Calculations with PBEsol in the unnamed code were run on 11 crystals of space group P3m1, one at a time, to find one whose basal-plane lattice thermal conductivity at 300 K reached 18 W/(m K) within 2 W/(m K). Known beforehand, the mean atomic mass of each candidate is listed below.

| candidate | mean atomic mass (u) |
|---|---|
| Ga3InAs2P2 | 67 |
| Ga5InAs6 | 76 |
| HgZnTe2 | 130 |
| Zn3Hg3Se2S4 | 90 |
| Cd2HgTe3 | 135 |
| Ga6SbAs4P | 73 |
| Al5InP6 | 36 |
| AlGaIn4N6 | 53 |
| HgCdTe2 | 142 |
| Al5GaP6 | 33 |
| Ga3InSb2As2 | 90 |

Previous results for crystals of space group P3m1 had shown that the basal-plane lattice thermal conductivity at 300 K was mostly lower where the mean atomic mass was higher. This was used to pick candidates.

1. A first calculation on Ga3InSb2As2 gave a basal-plane lattice thermal conductivity at 300 K of 15 W/(m K).
2. Result too low. Moved to a lower mean atomic mass with Ga6SbAs4P (73 u): 22 W/(m K).
3. Since the value was too high, the next candidate needed a higher mean atomic mass. Ga5InAs6, at 76 u, was run and gave 18 W/(m K).

The value fell within the tolerance, so the search ended with this crystal.